## Target mean nearest-neighbour distance of GaInN2 (Pmn2_1): search over the strain along [010] under uniaxial stress

The mean nearest-neighbour distance of GaInN2 (Pmn2_1) is to be brought to 2.0009 Å, within 0.0010 Å, by choosing the strain along [010] under uniaxial stress. Calculations use MACE-MPA-0 in MACE. Only the settings -2, -1, 0, +1 and +2 % are available for calculation.

Starting at 0 %, the result is 2.0110 Å. The search has so far given a value that is too high. We used the fact that stretching a crystal usually moves its atoms apart to choose the next setting. That setting is -2 %. The result is 2.0014 Å. This is within the tolerance. The search is complete.